Among 10 crystals of three elements, we look for one with a shear modulus of 13.2 GPa within 3.0 GPa. PET-OMat-S calculations in UPET handle one candidate after the other. The following table lists the volume per atom for each candidate, taken from earlier calculations.

\begin{tabular}{lrr}
\hline
candidate & structure & volume per atom (Å³) \\
\hline
K2PtCl6 & Fm-3m & 27.9 \\
LaGaAu & P6\_3/mmc & 23.9 \\
Li4GaNi5 & P4/m & 11.2 \\
Be4CdSe5 & I-4m2 & 19.5 \\
Mg3SbH3 & Pm-3m & 20.7 \\
MgCoO2 & P3m1 & 12.3 \\
Al4Co3Ni & R3 & 12.2 \\
CoNi2Pt & P2/m & 12.2 \\
Ta2MoC3 & I4/mmm & 11.0 \\
TiNiGe & half-Heusler & 15.1 \\
\hline
\end{tabular}

This trend holds for crystals of three elements in earlier results: as the volume per atom gets larger, the shear modulus mostly gets lower. It guides which candidate comes next.

For Mg3SbH3, the first candidate, the calculation yields 25.4 GPa. Too high, so we choose LaGaAu, whose volume per atom is larger at 23.9 Å³. Its result is 24.4 GPa. The result exceeds the target. We pick K2PtCl6, with a larger volume per atom of 27.9 Å³, and obtain 7.6 GPa. After three runs, the search stops with no crystal found. The results and the search rule place the volume per atom of the wanted crystal between 23.9 Å³ and 27.9 Å³. No untried candidate lies in this interval. The nearest value comes from K2PtCl6, with 7.6 GPa.